## Locating a chosen change in volume per atom among point defects in crystals that contain nitrogen

Which of 14 point defects in crystals that contain nitrogen reaches a change in volume per atom of 2.718 %, within 0.300 %? We answer by computing candidates in turn with r2SCAN in VASP. The following table lists the distance to the site's neighbours of every candidate from earlier calculations.

| candidate | crystal structure | defect | mean distance to neighbours (Å) |
|---|---|---|---|
| Mg2InSbN4 | Pmn2_1 | As-doped, cell of 32 atoms | 1.826 |
| Zr3HfN4 | Cmmm | 12.5% P | 2.481 |
| GaInN2 | R3m | O-doped, cell of 28 atoms | 2.126 |
| TaNbN | P31m | Cl-doped, cell of 27 atoms | 2.342 |
| ZrHf6N7 | C2/m | 14.3% C | 2.253 |
| ZrHfCN | R3m | W-doped, cell of 28 atoms | 2.292 |
| ZrHf5N6 | P2/m | 8.33% C | 2.247 |
| Ta2Nb2CN3 | Cm | 25% Bi | 2.427 |
| MgSiN2 | I-42d | Sb-doped, cell of 40 atoms | 2.337 |
| TaMoN | P4/nmm | 25% As | 2.846 |
| Si2SnN4 | Cc | C-doped, cell of 28 atoms | 1.843 |
| HfTi6N7 | I4/mmm | 7.14% S | 2.507 |
| NaSnN | P6_3mc | In-doped, cell of 24 atoms | 2.190 |
| AlN | wurtzite | Cd-doped, cell of 36 atoms | 2.171 |

Earlier results for point defects in crystals that contain nitrogen show that a larger distance to the site's neighbours mostly goes with a larger change in volume per atom. This trend guides the choice of candidates.

Ta2Nb2CN3 with 25% Bi is calculated first. The result is 6.037 %. The value lies above the target, so we move to a smaller distance to the site's neighbours. ZrHf6N7 with 14.3% C has 2.253 Å and gives 1.207 %. Fitting a straight line to the last two results gives a distance to the site's neighbours of about 2.307 Å. Of the candidates left, W-doped ZrHfCN lies closest with 2.292 Å. The calculation returns -1.431 %. W-doped ZrHfCN departs from the expected trend. Its result lies further from the target. Other factors besides the distance to the site's neighbours must matter. Since the value is below the target, we try Cl-doped TaNbN, with a larger distance to the site's neighbours of 2.342 Å. This gives 3.584 %. This exceeds the target. The next candidate has a smaller distance to the site's neighbours. We choose Sb-doped MgSiN2, with 2.337 Å, which yields 2.758 %. The search is complete after five runs, as this crystal meets the target within the tolerance.